**Which share of Al replaced by In brings the formation energy of Al2O3 (R-3c) to its target value**

The question for this part of the work was at what share of Al replaced by In the formation energy of Al2O3 (R-3c) comes to −2.36 eV/atom, within 0.07 eV/atom. We answered it with PBEsol calculations in GPAW. Only the settings 0, 25, 50, 75 and 100 % were available for runs, and no values between them have been computed.

Our starting point was 100 %, where the calculation gave −1.63 eV/atom. Since the first result was too high and had come from a setting at the edge of the range, every remaining candidate lay on a single side of it. The search moved to 75 %, and this run gave −1.96 eV/atom. Drawing a straight line through the two most recent results puts the target near 45 %. We therefore chose 50 %, which is as close as the settings allow, and found −2.31 eV/atom. Since this is within the tolerance, the search was complete.